# Determination of the biaxial strain in the (10-10) plane at which Nb5N6 (P6_3/mcm) attains a specified mean nearest-neighbour distance

A value of the biaxial strain in the (10-10) plane is sought for which Nb5N6 (P6_3/mcm) has a mean nearest-neighbour distance of 2.144 Å, within 0.001 Å. The mean nearest-neighbour distance is calculated with PET-MAD-S 1.6 using UPET. No settings other than -1.5, -1, -0.5 and 0 % are available for runs.

The first run, at −1.5 %, gives 2.128 Å.

A value that is too low has been obtained up to this point. Given that stretching a crystal usually moves its atoms apart, the next run is made at −0.5 %. The result is 2.144 Å. With this result inside the tolerance, the search is complete after two runs.